Which share of Te replaced by Se gives Sb2Te3 (R-3m) a volume per atom of 29.9 Å³, to within 0.3 Å³? Calculations with PET-OMat-S+D3(BJ) in UPET are used to find out. Consider only 0, 33.3, 66.7, 83.3 and 100 %, since runs at any other setting are not possible here.

We begin at 66.7 % and obtain 28.2 Å³. This is too low. One run does not show which direction raises the value, so a second run is made at 100 %. It gives 26.5 Å³. The line through the two most recent results meets the target at roughly 33 %. Rounded to an available setting, this is 33.3 %, giving 30.0 Å³. The value is accepted. In total, three runs were made.